## A search over the biaxial strain in the (0001) plane for a wanted phonon-limited hole mobility at 300 K in the strained plane of AlN (wurtzite)

We look for the biaxial strain in the (0001) plane that brings the phonon-limited hole mobility at 300 K in the strained plane of AlN (wurtzite) to 37 cm²/(V s) within 1 cm²/(V s), calculating with PBEsol in Quantum ESPRESSO. Mobilities combine HSE06 bands (VASP) with GGA electron–phonon couplings (Quantum ESPRESSO). Calculations are available only at the following settings: 0, +1.5, +3 and +4.5 %.

We begin at 0 %, which yields 27 cm²/(V s).

The starting setting was the most extreme one available, and the value it produced was too low. It follows that the answer must lie among the settings on one side only. The next step therefore takes +1.5 %, with the result 37 cm²/(V s).

This value satisfies the tolerance, so the protocol stops at this point.